We search 15 crystals that contain silicon for a bulk modulus of 195 GPa, allowing a deviation of 6 GPa. The calculations, one candidate at a time, use MACE-MPA-0 in MACE. Earlier calculations already give the volume per atom for each candidate, as listed in the following table.

```
candidate           volume per atom (Å³)
Si3Ge3N8 (Cc)                      11.68
NdMn6Si5Ge (P6mm)                  13.82
SiGe2Sn (Pmm2)                     25.18
NbSi4C5 (R3m)                      11.38
SiGe2SnO8 (Pm)                      9.97
V2SiSnO8 (Imm2)                    10.31
ZrHfSi2S8 (I-4m2)                  21.42
Si11C (P3m1)                       18.86
ZrNbSi2O8 (I-4)                     9.97
YNbSi2O8 (I-4m2)                   11.54
CoWSi2Ge2 (P4/mmm)                 13.58
Ti3PtSi4 (Amm2)                    14.25
Si3Sn3N8 (Cc)                      13.68
NbSiCN (P4/mmm)                    10.66
MnCo2Si (Heusler)                  11.01
```

The choice of candidates is guided by earlier results for crystals that contain silicon, in which a larger volume per atom mostly comes with a lower bulk modulus.

Our first choice is NdMn6Si5Ge. Its bulk modulus is 116 GPa. Because the value is below the target, we look for a smaller volume per atom and take SiGe2SnO8 (9.97 Å³). Its result is 212 GPa. From the last two results, a linear estimate gives a volume per atom of roughly 10.65 Å³. Among the candidates left, NbSiCN is nearest with 10.66 Å³. The result is 242 GPa. Contrary to the rule of thumb, NbSiCN takes us further from the target. Clearly the volume per atom does not decide everything, and the search goes on. Since we are above the target, the next candidate should have a larger volume per atom. We choose Si3Sn3N8, whose volume per atom is 13.68 Å³, and get 139 GPa. A straight line through the last two results puts the target at a volume per atom of about 12.04 Å³. Nearest remaining: Si3Ge3N8 (11.68 Å³), which gives 182 GPa. A straight line through the last two results puts the target at a volume per atom of about 11.08 Å³. Of the candidates left, MnCo2Si is closest, at 11.01 Å³. It gives 194 GPa. This is close enough: MnCo2Si gives 194 GPa, which meets the target of 195 GPa. In all, we needed six runs.